The target is a density of 6.57 g/cm³ for LaAlO3 (R-3c), with a tolerance of 0.02 g/cm³. The setting varied is pressure, and each point is calculated with PET-OMAD-S in UPET. The accessible settings are limited to 0, 3, 6, 9 and 12 GPa.

The search begins at 0 GPa, with a result of 6.47 g/cm³.
Because pressure raises the density, a value that is too low points to 6 GPa as the next setting. That run gives 6.67 g/cm³.
The last two runs, joined by a straight line, point to about 3.0 GPa. At 3 GPa, the nearest setting available, the result is 6.57 g/cm³.
That matches the target of 6.57 g/cm³ within the tolerance, and the search stops here.